For SiGe5N8 (Cc), we search for the biaxial strain in the (001) plane that gives a volume per atom of 11.84 Å³ within 0.02 Å³, using PBEsol in the unnamed plane-wave code. Runs exist only at the following settings: -2.4, -1.6, -0.8 and 0 %.

A first run at 0 % returns 12.09 Å³. Because the value is too high and stretching a crystal usually gives it more volume, the search chooses −1.6 % next. That run returns 11.83 Å³. With this result inside the tolerance, the search is complete.